We want the lattice parameter a of SiS2 (CdI2 type) to come to 3.2556 Å, give or take 0.0030 Å, and we look for the pressure that does this. Each run is a rev-vdW-DF2 calculation in VASP 6.6.1. Keep in mind that runs are possible only at 0, 2, 4 and 8 GPa.

We start at 0 GPa and obtain 3.2909 Å. The value so far is too high. Since pressure usually shortens the lattice parameters, the next run uses 2 GPa, which gives 3.2716 Å. From the last two runs, a straight line suggests 3.7 GPa. We take the nearest available setting, 4 GPa, and obtain 3.2544 Å. This matches the target of 3.2556 Å within the tolerance, so the search stops after three runs.